**Finding the thickness of a film with (11-20) faces that gives MgCdS2 (P3m1) a set electron affinity**

Goal: an electron affinity of 3.41 eV ± 0.02 eV for MgCdS2 (P3m1), by varying the thickness of a film with (11-20) faces. Calculations: r2SCAN+rVV10, the unnamed code. The search is restricted to the settings 6.1, 8.1, 10.2 and 12.2 Å.

Start at 8.1 Å, which gives 3.63 eV. Too high, and one run shows no direction, so a second run follows at 12.2 Å: 3.74 eV.

Wrong direction, so the next run goes to the other side, at 6.1 Å: 3.41 eV. The target of 3.41 eV is met within the tolerance, and the search stops here.